# Density of states near the Fermi level of TiMo (Cmmm) as a function of biaxial strain in the (001) plane

This entry determines the biaxial strain in the (001) plane at which the density of states near the Fermi level of TiMo (Cmmm) reaches 1.203 states/eV per atom, within 0.004 states/eV per atom, using PBE calculations in VASP. Calculations are available only at the following settings: -1, -0.5, 0, +0.5 and +1 %.

The first run, at 0 %, gives 1.211 states/eV per atom. Since one run cannot show the direction, a second is made at +0.5 % after this high value. It returns 1.189 states/eV per atom. No setting meets the target. Neighbouring settings 0 % and +0.5 % give results on either side of 1.203 states/eV per atom, both outside the tolerance. Of the two, 0 % comes closest with 1.211 states/eV per atom, and a linear interpolation places the target at about +0.18 %.